Calculations with r2SCAN+D3(BJ), performed in GPAW, are used to determine the share of Se replaced by Te at which the density of GaSe (R3m) equals 5.12 g/cm³ to within 0.02 g/cm³. Within this study, a crystal can be evaluated at 0, 25, 50, 75 and 100 % only.

At 75 %, the initial calculation yields 5.32 g/cm³. The value is too high. Since one run alone does not indicate the direction, a further calculation is performed at 25 %. It yields 5.12 g/cm³. This is within the tolerance around the target, and no further runs are needed. The search required two runs in total.